### Selecting from crystals that contain cadmium by band gap

The aim is to find, among 14 crystals that contain cadmium, one with a band gap of 0.41 eV (tolerance 0.07 eV). Each candidate is calculated in turn with LDA in GPAW. The geometries come from an earlier PBEsol relaxation.

Listed below is the mean atomic mass of each candidate, already known:

| candidate | structure | mean atomic mass (u) |
|---|---|---|
| Cd4HgSe4S | R3m | 99.82 |
| Mg6Cd2Se3S5 | P3m1 | 47.99 |
| Na2CdSe2 | Ibam | 63.27 |
| ZnCd2HgTe4 | P-4m2 | 125.15 |
| MgCd2SeS2 | I-4m2 | 65.37 |
| Na4ZnCdS4 | I222 | 39.80 |
| ZnCd3HgTe5 | P1 | 124.12 |
| MgZnCd2S4 | I-4 | 55.34 |
| Mg2ZnCdO4 | Cm | 36.30 |
| CdSe | NiAs type | 95.69 |
| CdO | rock salt | 64.20 |
| Li2Cd2SbN | R3m | 62.41 |
| MgCd5TeSe5 | Cm | 92.40 |
| Cd5HgSe6 | P-3m1 | 103.04 |

Following earlier results for crystals that contain cadmium, in which a higher mean atomic mass mostly came with a smaller band gap, the choice is made accordingly. First up is MgCd2SeS2: 1.17 eV. Too high. Next is Cd4HgSe4S, with the higher mean atomic mass of 99.82 u, giving 0.00 eV. From a straight line through the last two points, the mean atomic mass should be near 87.75 u. We choose MgCd5TeSe5, with 92.40 u, and obtain 0.45 eV. That is within tolerance. This crystal is the one looked for, and the search ends.